## Searching over the biaxial strain in the (010) plane for a wanted density of Ag5PS4Cl2 (Amm2)

Our goal is a density of 4.718 g/cm³ for Ag5PS4Cl2 (Amm2), within 0.009 g/cm³, and the setting we can change is the biaxial strain in the (010) plane. We find it by running PBE calculations in VASP. Before we look for an answer, keep in mind that calculations can only be run at a fixed set of settings, namely -1.6, -0.8, 0, +0.8 and +1.6 %.

The search starts at 0 %, where the result is 4.807 g/cm³. The value so far is too high. We know that stretching a crystal usually lowers its density, so the next setting should lie on the side this points to. We try +1.6 %, which gives 4.723 g/cm³. This is within the tolerance, so we stop. In total the search needed two runs.